At which biaxial strain in the (001) plane does the density of CoCuAu2Pd2 (Pm) reach 13.610 g/cm³, to within 0.030 g/cm³? Calculations with PBE in VASP are used to find out. Calculations can be run only at the following settings: -2, -1, 0, +1 and +2 %.

At +2 %, the starting point, the result is 13.013 g/cm³.

As things stand the result is too low. We know that stretching a crystal usually lowers its density, and this points towards 0 %. That setting gives 13.301 g/cm³.

Drawing a straight line through the last two results, we expect the target at about -2.1 %. The nearest setting we can use is -2 %. It gives 13.603 g/cm³.

That is close enough to the target to count, and the search ends here.

Taken together, the runs form the table below, arranged in the order in which they were made.

```json
[
  {"strain (%)": 2, "density (g/cm³)": 13.013},
  {"strain (%)": 0, "density (g/cm³)": 13.301},
  {"strain (%)": -2, "density (g/cm³)": 13.603}
]
```